Candidates from a set of 13 single layers are calculated in turn, with HSE06 in Quantum ESPRESSO, until one has an ionisation energy within 0.100 eV of 5.698 eV. The crystal structures were relaxed beforehand with PBE. The band gap of each candidate is known from earlier calculations and is listed below.

| candidate | band gap (eV) |
|---|---|
| MgI2 | 4.852 |
| Si5C3 | 1.986 |
| CrPS4 | 2.200 |
| H3OF | 9.001 |
| HgI2 | 2.256 |
| MgHgCl4 | 3.709 |
| B4P3N | 2.159 |
| MgZnCl4 | 5.886 |
| BN | 5.641 |
| CaMgCl4 | 6.878 |
| MgCl2 | 7.303 |
| B4PN3 | 3.775 |
| MnCl2 | 4.655 |

In earlier results for single layers, the band gap and the ionisation energy mostly rise together: a larger band gap comes with a higher ionisation energy. The search uses this.

Starting with CrPS4, the result is 6.689 eV.

The value lies above the target. Next comes Si5C3, which has a smaller band gap, namely 1.986 eV, and gives 5.120 eV.

Since the value is too low, the search moves to a larger band gap. B4P3N, with 2.159 eV, gives 5.649 eV.

This is the crystal sought. The search ends after three runs.